### Finding a set longitudinal speed of sound among crystals of three elements

Question: which of 10 crystals of three elements has a longitudinal speed of sound of 5.12 km/s, within 0.10 km/s? The longitudinal speed of sound is calculated with LDA in the unnamed code, one candidate at a time.

Known mean atomic mass for each candidate:

```
candidate         structure  mean atomic mass (u)
Zn5CdS6                P3m1                  52.6
Na2PdC2               P-3m1                  35.3
WSiGe                  Cmme                  94.9
In4SbN3               P-43m                  77.9
W3Mo5N8                Pmm2                  71.5
Ba4I5Cl3                 Pm                 107.5
MnCo2Sb             Heusler                  73.6
CaSiF6                Fm-3m                  22.8
ZnCd3Te4              P-43m                 114.1
LaFeO3     cubic perovskite                  48.6
```

For crystals of three elements, earlier results indicate that the longitudinal speed of sound is mostly lower where the mean atomic mass is higher. The search uses this to decide which candidate to try.

First candidate: In4SbN3, with 4.46 km/s.

The result is below the target. W3Mo5N8 has a lower mean atomic mass (71.5 u) and is tried next. It gives 7.73 km/s.

A linear estimate from the last two results gives a mean atomic mass of about 76.6 u. The nearest candidate left is MnCo2Sb (73.6 u). Result: 5.12 km/s.

This crystal meets the target. Done.